Here we look for the biaxial strain in the (001) plane at which the volume per atom of SiGeO4 (Cc) equals 16.222 Å³, within 0.040 Å³, based on MACE-MPA-0 calculations in MACE 0.3.16. Runs are available only at the following settings: -1.6, -0.8, 0, +0.8 and +1.6 %.

The search starts at 0 %, which gives 16.421 Å³. At this point the value is too high. We know that stretching a crystal usually gives it more volume. Following that, the next choice is -1.6 %, and the result is 15.982 Å³. A straight line through the last two runs reaches the target at about -0.73 %. The nearest available setting is -0.8 %, which gives 16.202 Å³. This result is close enough to the target of 16.222 Å³, and the search stops after three runs.